Using mBJ in VASP 6.6.1, we look through 13 crystals that contain gallium one by one for a band gap of 4.95 eV, within 0.20 eV. Before these calculations, all structures had been relaxed using PBEsol. Below, each candidate is listed with its known mean atomic mass.

| candidate | structure | mean atomic mass (u) |
|---|---|---|
| GaInHgTe4 | Aem2 | 127.93 |
| GaTlAsP | Pmm2 | 95.00 |
| GaAlN2 | R-3m | 31.18 |
| GaIn2AsP2 | I-4m2 | 72.71 |
| ScGa3O6 | Cm | 35.01 |
| ScAlGaInO6 | Cm | 35.25 |
| Al2GaF9 | P4/mmm | 24.56 |
| AlGa4N5 | I-4 | 37.59 |
| ScAlGa2N4 | P2/m | 33.43 |
| Sr2GaSbO6 | Fm-3m | 46.27 |
| ScGaN2 | P-4m2 | 35.67 |
| GaIn3O6 | R3 | 51.02 |
| Al2GaInSb2As2 | Pm | 78.98 |

For crystals that contain gallium, previous results suggest that the band gap is usually smaller when the mean atomic mass is higher. This steers the search.

The search begins with Al2GaF9, giving 8.91 eV.

Too high, then, so we look for a higher mean atomic mass and pick Al2GaInSb2As2 (78.98 u). The result is 0.76 eV.

From a straight line through the last two results, the mean atomic mass we want is about 51.00 u. The nearest remaining candidate is GaIn3O6 (51.02 u), giving 3.38 eV.

The last two results, taken on a straight line, reach the target at a mean atomic mass of approximately 34.27 u. The candidate closest to this value is ScGa3O6 (35.01 u), for which the result is 4.95 eV.

That makes this the crystal we were after, and the search is complete.